**A search among crystals of three elements for a given Debye temperature**

We want to find, among 15 crystals of three elements, one whose Debye temperature is 554.3 K to within 30.0 K. Each candidate is calculated in turn with r2SCAN in the unnamed code.

We already have the mean atomic mass for all candidates, and it is listed here.

```
candidate	structure	mean atomic mass (u)
Hf2SiC	P4/mmm	99.27
Hf2SN2	P6_3/mmc	83.41
ZrTaGe2	R-3m	104.36
KAg2Cl3	Immm	60.20
In3Sb2P	I-4m2	103.16
MgCdTe2	P-4m2	97.98
HfSO	P2_13	75.52
Al2RhRu	Heusler	64.49
VWSi4	Cmmm	57.85
NbAl10W	P312	45.55
Al3BiO6	R3	38.59
Sc3AlN4	P4/mmm	27.23
Sc4GaN5	Immm	31.96
Mg2Ni3B	R-3m	39.25
TiAlAg2	P4mm	72.65
```

Among crystals of three elements, a higher mean atomic mass has mostly gone together with a lower Debye temperature in earlier results. We use this to choose the next candidate. The first candidate is TiAlAg2, and its Debye temperature comes out as 333.6 K. Because the result is too low, we choose NbAl10W next, whose mean atomic mass of 45.55 u is lower. Its value is 585.8 K. A linear estimate based on the last two results points to a mean atomic mass of about 48.93 u. Among the candidates still open, VWSi4 (57.85 u) is nearest, giving 680.8 K. The result for VWSi4 moved away from the target, against the rule of thumb, so the mean atomic mass is clearly not all that counts. The search continues. Because the result is too high, we choose Al2RhRu next, whose mean atomic mass of 64.49 u is higher. Its value is 564.0 K. This crystal therefore fulfils the search, which ends after four runs.